For Ga2SeS (P6_3mc), the question was at which biaxial strain in the (0001) plane its volume per atom would equal 22.452 Å³, to within 0.030 Å³. Runs with BLYP+D3(BJ) in SIESTA were made to answer it. The calculations were restricted to the settings -1.5, -1, -0.5 and 0 %, and no other values were accessible.

At 0 %, the first run gave 22.997 Å³.

Because stretching a crystal usually gives it more volume, and the value obtained so far was too high, the appropriate next setting was −1 %. It gave 22.643 Å³.

A straight line through the last two runs reached the target at about −1.54 %. The nearest available setting was −1.5 %, which gave 22.467 Å³.

This met the target within the tolerance, which concluded the search.